Matching a required mean nearest-neighbour distance across crystals that contain sulfur

Using SevenNet-0 in SevenNet, we calculated the mean nearest-neighbour distance for one candidate at a time in order to find which of 16 crystals that contain sulfur reaches 2.77 Å within 0.04 Å. Below, the candidates are listed together with their previously known mean atomic mass.

| candidate | mean atomic mass (u) |
|---|---|
| Cs2Sc2SO3 (R-3m) | 54 |
| ZnCdHgS3 (P3m1) | 79 |
| ZrSnSe2S2 (P-4) | 72 |
| FeAg2SnS4 (Fmm2) | 65 |
| Ge6SeS5 (C2/m) | 56 |
| CuAgAs2S2 (Pmn2_1) | 64 |
| Zn2PHS5 (P-1) | 36 |
| Co4Se7S (R3) | 68 |
| TiSn3S8 (R-3m) | 55 |
| Zn3HgS4 (P3m1) | 66 |
| Ba6Sr6Pb4S3O (Fmm2) | 115 |
| CuCSN (P6_3mc) | 30 |
| SnPb2SeS2 (Cm) | 113 |
| BaHfSO2 (P4/mmm) | 76 |
| MgZnSeS (P3m1) | 50 |
| CdPbS2 (I4/mcm) | 96 |

Among crystals that contain sulfur, earlier results show that a higher mean atomic mass generally goes with a larger mean nearest-neighbour distance. This trend guided the choice of candidates.

For the first candidate, Ba6Sr6Pb4S3O, the calculation gave 2.98 Å.

The result lies above the target. The next candidate, CdPbS2, has a lower mean atomic mass (96 u) and gave 2.75 Å.

This crystal thus satisfies the target of 2.77 Å and concludes the search.